Search over share of Ga replaced by B for the volume per atom of ScAlGa2N4 (P3m1)

At which share of Ga replaced by B does ScAlGa2N4 (P3m1) reach a volume per atom of 9.4 Å³, within 0.2 Å³? Runs with MACE-MPA-0 in MACE answer this. The available settings are 0, 16.7, 66.7, 83.3 and 100 %, and no others can be run.

Run 1: 16.7 %, result 11.5 Å³.

Above target. One run does not show which way to go, so 66.7 % is tried next: 9.9 Å³.

Drawing a line through the last two results gives about 82 %. At 83.3 % the result is 9.5 Å³.

This is within tolerance of the target, so the search ends.